We have 9 crystals of space group Aem2 that contain germanium and want one whose density is 12.5 g/cm³, give or take 0.1 g/cm³. The density is calculated with PET-MAD-S 1.6 in UPET, one candidate at a time.

The table gives the known mean atomic mass of each candidate.

| candidate | mean atomic mass (u) |
|---|---|
| CdGeAs2 | 83.7 |
| Cu2HgGeTe4 | 113.8 |
| Ag2GePbS4 | 78.0 |
| ZnCu2GeSe4 | 72.6 |
| ZnBeGeSnP4 | 48.7 |
| Hf3TaSiGe | 136.2 |
| CdCu2GeS4 | 55.0 |
| ZnCu2GeS4 | 49.2 |
| GaAuGeTe4 | 121.4 |

For crystals of space group Aem2 that contain germanium, past results suggest that a higher density usually comes with a higher mean atomic mass. We pick candidates with that in mind.

The first candidate is Ag2GePbS4, and it gives 5.2 g/cm³. Too low. Going to a higher mean atomic mass, we tried Hf3TaSiGe (136.2 u) and got 12.5 g/cm³. This is the one we were looking for, found after two runs.